### Which of the films that contain antimony has the wanted electron affinity

There are 14 films that contain antimony to choose from. The target is an electron affinity of 3.907 eV, with a tolerance of 0.040 eV. The candidates are calculated one after another with HSE06@PBE in GPAW. The structures used here come from an earlier relaxation with PBE.

Earlier calculations give the band gap for every candidate. We collect them in the following table.

```
candidate	crystal structure	film	band gap (eV)
AlSb(110)	zinc blende	13.2 Å	1.3
Al4Ga2Sb3As3(100)	–	8 Å, Sb at the surface	1.2
Al10Ga5Sb6As9(100)	–	10 Å, Sb at the surface	1.0
AlGa2Sb3(100)	Imm2	6.6 Å	0.6
AlGa2SbAs2(100)	Imm2	8.4 Å	1.3
PbSbBrO2(100)	I4mm	7.9 Å	2.9
In3SbAs2(110)	–	13 Å, Sb at the surface	0.7
Ga4SbAsP2(100)	–	8 Å, Sb at the surface	2.0
Al2SbP(11-20)	R3m	8.3 Å	1.5
HfZnSb2(11-20)	R3m	4.5 Å	1.2
Al3Ga2Sb5(010)	Cm	6.6 Å	0.6
Ga5Sb3P2(110)	–	11 Å, P at the surface	0.6
Al4SbAs3(010)	Cm	4.1 Å	2.4
AlGa2SbPN(010)	–	7 Å, Sb at the surface	2.2
```

The choice of candidate follows earlier results. For films that contain antimony, the electron affinity mostly falls as the band gap rises.

For the first run, I chose HfZnSb2(11-20). Its calculated electron affinity is 4.067 eV.

This result is too high. So the next candidate should have a larger band gap. I chose Al2SbP(11-20), with a band gap of 1.5 eV. It gives 3.912 eV.

The result lies within the tolerance. This crystal is the answer, found after two runs.